We look for the pressure that brings the density of Nb3Sb2 (R-3m) to 8.247 g/cm³, with a tolerance of 0.010 g/cm³, using r2SCAN calculations in VASP. The set of available settings is limited to 0, 1, 2 and 4 GPa.

We start at 0 GPa, which gives 8.117 g/cm³.
The value so far is too low. Since pressure raises the density, the next setting should be 2 GPa, which gives 8.242 g/cm³.
This is within the tolerance, so the search stops here.